For ZnCd2WN4 (Pc), the biaxial strain in the (001) plane that gives a band gap of 3.292 eV, within 0.008 eV, is sought with PBE0@PBE calculations in GPAW. Structures were relaxed beforehand with r2SCAN. Runs can be made at -1.5, -0.75, 0, +0.75 and +1.5 % and at no other settings.

The first run, at 0 %, gives 3.223 eV. That is too low, and one run does not show which way to go. A second run at +1.5 % gives 3.136 eV. A linear estimate from the last two runs puts the target near −1.19 %. The closest setting, −1.5 %, yields 3.288 eV. This is within tolerance of the target, 3.292 eV, and the search ends after three runs.